The task is to find, among 11 crystals that contain silicon, one whose minimum direct gap is 3.5 eV to within 0.1 eV. Each candidate is calculated in turn with r2SCAN in GPAW 26.7.0. We already know the mean atomic mass of all candidates:

| candidate | structure | mean atomic mass (u) |
|---|---|---|
| Cd4SiSnO8 | P2/m | 52 |
| SiGe | Pmna | 50 |
| Si9C | I-4 | 26 |
| SiSn | zinc blende | 73 |
| YNbSi2O8 | I-4m2 | 30 |
| Zn2SiO4 | I-42d | 32 |
| SiSnPb2P4 | I-4 | 86 |
| SiGeSn2O8 | Cmm2 | 39 |
| Si3Ge3N8 | P-6 | 30 |
| Li2SiN2 | I4/mmm | 14 |
| Si3CO8 | Fmm2 | 19 |

Among crystals that contain silicon, a higher mean atomic mass mostly goes with a smaller minimum direct gap, according to earlier results. This helps us choose the next candidate.

We start with SiGe. The calculation gives 0.8 eV.

This is too low, so we turn to a crystal with a lower mean atomic mass: Si3CO8, with 19 u. It gives 6.1 eV.

From a straight line through the last two results we estimate a mean atomic mass of 34 u. The nearest candidate left is Zn2SiO4, with 32 u, giving 3.5 eV.

We have found the crystal we were looking for, which ends the search.